Among 9 crystals that contain oxygen, we seek a volume per atom of 12.5 Å³, within 0.2 Å³. Each trial is one MACE-MPA-0 calculation in MACE. Each candidate's mean atomic mass is available from the start:

| candidate | structure | mean atomic mass (u) |
|---|---|---|
| KSrHfBiO6 | F-43m | 61.02 |
| FeSbO3 | R3c | 45.12 |
| Mg4SnO5 | R-3m | 29.59 |
| Ba2CaWO6 | Fm-3m | 59.46 |
| HfSn3O8 | I-42m | 55.22 |
| SiO2 | fluorite | 20.03 |
| NaNbSnBiO6 | F-43m | 53.96 |
| LaHf2AgO6 | P4/mmm | 69.98 |
| Sr2TiNbO6 | I4/m | 41.20 |

Earlier results for crystals that contain oxygen show that a higher mean atomic mass mostly goes with a larger volume per atom. This guides the choice.

We start with KSrHfBiO6: 14.6 Å³. Since the value is too high, FeSbO3 follows, its mean atomic mass being lower at 45.12 u. It yields 13.9 Å³. This is too high, so a crystal with a lower mean atomic mass comes next: Sr2TiNbO6, with a mean atomic mass of 41.20 u. It gives 12.9 Å³. To bring the value down, we choose a lower mean atomic mass. Mg4SnO5 has 29.59 u and gives 10.9 Å³. Solution. To reach 12.5 Å³, the wanted crystal would need a mean atomic mass between 29.59 u and 41.20 u, as follows from the results and the search rule. No untried candidate falls in this interval, and the search closes here. The closest value obtained was 12.9 Å³, for Sr2TiNbO6.